Here the question is at what pressure the density of VSi2B (R3m) comes to 3.99 g/cm³ within 0.01 g/cm³, and it is answered by PET-OMat-S calculations run in UPET. Only the settings 0, 2, 4 and 8 GPa were accessible in the calculations.

Starting at 0 GPa, the calculation yields 3.93 g/cm³. The value obtained so far is too low. Since pressure raises the density, the next run uses 2 GPa, which gives 3.99 g/cm³. Since this is within the tolerance, no further runs are needed, and the search is complete after two runs.